We search 8 crystals that contain bromine for a Debye temperature of 155.7 K. The tolerance is 2.0 K. Candidates are calculated one after the other with PBEsol in VASP.

We already know the mean atomic mass of all candidates. The table shows it.

```
candidate   structure  mean atomic mass (u)
K4Br3Cl         Pm-3m                  53.9
CsPbBrCl2      P4/mmm                  98.2
Ba3SrBr2N2         Pm                  85.9
Cs2CdPbBr6      Fm-3m                 106.5
Au4BrN          P-43m                 147.0
CuAg3Br4        Pm-3m                  88.3
Cs2TeBrCl5       I4mm                  72.3
Rb4BrCl3        Pm-3m                  66.0
```

Earlier results for crystals that contain bromine show that a higher mean atomic mass mostly goes with a lower Debye temperature. This guides the choice.

For CsPbBrCl2, the first candidate, the Debye temperature is 147.6 K.

Since the value is too low, we try CuAg3Br4. Its mean atomic mass of 88.3 u is lower. The result is 156.3 K.

The result is close enough to 155.7 K, so this is the crystal looked for.